The density of Bi4Te3Se2S (Pm) depends on the strain along [001] under uniaxial stress. We seek the setting that gives 7.71 g/cm³, within 0.01 g/cm³, using calculations with PBE+D3(BJ) in VASP. The search is restricted to the settings at which runs can be performed, namely -3, -2, -1 and 0 %.

A first calculation at −3 % gives a value of 7.78 g/cm³. As the value found so far is too high and stretching a crystal usually lowers its density, the search continues with −2 %. The result at this setting is 7.75 g/cm³. From a linear estimate based on the last two runs, the target should be reached at about −0.7 %. The run at −1 %, the nearest possible setting, gives 7.71 g/cm³. This agrees with the target within the tolerance, and the search concludes.